# Screening crystals of space group P-4m2 for a target c-axis thermal expansion coefficient at 300 K

We search 8 crystals of space group P-4m2 for a c-axis thermal expansion coefficient at 300 K of 2.2 ×10⁻⁶/K, allowing 0.1 ×10⁻⁶/K. The candidates are calculated one after another with PBEsol, using Quantum ESPRESSO.

The table below lists the Debye temperature of every candidate, taken from earlier calculations.

| candidate | elastic Debye temperature (K) |
|---|---|
| AlBAs2 | 476.5 |
| AlBN2 | 1192.6 |
| AlBP2 | 701.8 |
| GeSiC2 | 880.3 |
| B2AsN | 935.6 |
| GaBP2 | 617.8 |
| GaBAs2 | 446.0 |
| Si3Ge | 522.1 |

The choice is guided by earlier results for crystals of space group P-4m2, in which a higher Debye temperature mostly comes with a smaller c-axis thermal expansion coefficient at 300 K.

We begin with GeSiC2. Its c-axis thermal expansion coefficient at 300 K comes out as 3.0 ×10⁻⁶/K. Since the value is too high, we choose B2AsN, whose Debye temperature is higher, at 935.6 K. Its result is 2.4 ×10⁻⁶/K. This is too high, so the next candidate should have a higher Debye temperature: AlBN2, with 1192.6 K. It gives 2.1 ×10⁻⁶/K. Its value matches the target of 2.2 ×10⁻⁶/K within the tolerance, and the search stops after three runs.